Screening crystals that contain zinc by maximum zone-centre phonon frequency without LO shift

Target: a maximum zone-centre phonon frequency without LO shift of 577.2 cm⁻¹, within 30.0 cm⁻¹. Candidates: 15 crystals that contain zinc. Each is calculated with SevenNet-0 in SevenNet 0.13.0, one at a time. For each candidate, the mean nearest-neighbour distance from earlier calculations is shown in the table.

| candidate | structure | mean nearest-neighbour distance (Å) |
|---|---|---|
| LaZnGa | P-6m2 | 2.85 |
| Zn7HgTe2S6 | P3m1 | 2.41 |
| Zn4Cd3O7 | Imm2 | 2.05 |
| Zn3TeS2 | I-4m2 | 2.43 |
| ZnBe3O4 | Amm2 | 1.67 |
| Zn5Co3Ru2 | P-6m2 | 2.59 |
| ZnCuSe2 | R3m | 2.43 |
| Zn4CuRu | P6/mmm | 2.52 |
| NaZnHBr2 | Pmmm | 2.44 |
| MgZnSe2 | Cm | 2.52 |
| ZnCdSn2O6 | R3 | 2.09 |
| ZnSiN2 | R3m | 1.80 |
| Zn5PbSe6 | P3m1 | 2.52 |
| MgZn2CdS4 | P3m1 | 2.40 |
| ZnGa4CdO8 | F-43m | 2.03 |

Earlier results for crystals that contain zinc show that those with a larger mean nearest-neighbour distance mostly have a lower maximum zone-centre phonon frequency without LO shift. This guides the choice.

First candidate: Zn7HgTe2S6. Result: 295.5 cm⁻¹.

To bring the value up, a crystal with a smaller mean nearest-neighbour distance is chosen. This is ZnCdSn2O6 (2.09 Å), which gives 571.9 cm⁻¹.

This crystal matches the target. No further candidates are needed.